**W2MoO9 (P4/mmm): adjusting pressure to obtain a required mean nearest-neighbour distance**

This brief records a search for the pressure that brings the mean nearest-neighbour distance of W2MoO9 (P4/mmm) to 1.897 Å, to within 0.001 Å, using PBE as implemented in VASP. Only the settings 0, 1.5, 3 and 6 GPa are accessible to the calculations.

A first calculation is made at 0 GPa, with the result 1.914 Å. At this stage the result is too high. It is known that pressure usually brings the atoms closer together. The search therefore moves to 1.5 GPa, where the value is 1.909 Å. From the last two runs, a linear estimate puts the target at approximately 5.1 GPa. The nearest setting that can be used is 6 GPa, which gives 1.897 Å. The value is sufficiently close to the target of 1.897 Å, and the search is complete after three runs.